### Finding a target maximum zone-centre phonon frequency without LO shift among crystals of space group P2/m

The task: find, among 12 crystals of space group P2/m, a crystal whose maximum zone-centre phonon frequency without LO shift equals 249.4 cm⁻¹ to within 20.0 cm⁻¹. MACE-MPA-0 calculations in MACE handle one candidate at a time.

Earlier calculations supply the mean nearest-neighbour distance for all candidates. We list them in the table below.

```
candidate     mean nearest-neighbour distance (Å)
FeMo3N4                                    2.1171
PdPtS2                                     2.3425
CaAl2C2                                    2.0881
Hf2TiCrN4                                  2.1641
MnFeCoNi                                   2.5047
LiLaZrTiO6                                 2.0972
BaSrAs4O12                                 1.9528
NbMo                                       2.7523
LiAu2Pt                                    2.7797
Ta2VMn                                     2.6308
Y2Sc2AlInSb6                               2.9917
Hf2TiWN4                                   2.1859
```

For crystals of space group P2/m, earlier results link a larger mean nearest-neighbour distance mostly to a lower maximum zone-centre phonon frequency without LO shift. We pick candidates with this in mind.

The search begins with PdPtS2 and obtains 393.2 cm⁻¹. The result exceeds the target. Next comes MnFeCoNi, whose mean nearest-neighbour distance is larger at 2.5047 Å, and it yields 260.6 cm⁻¹. This meets the target 249.4 cm⁻¹, so this crystal is the one we look for. The search ends after two runs.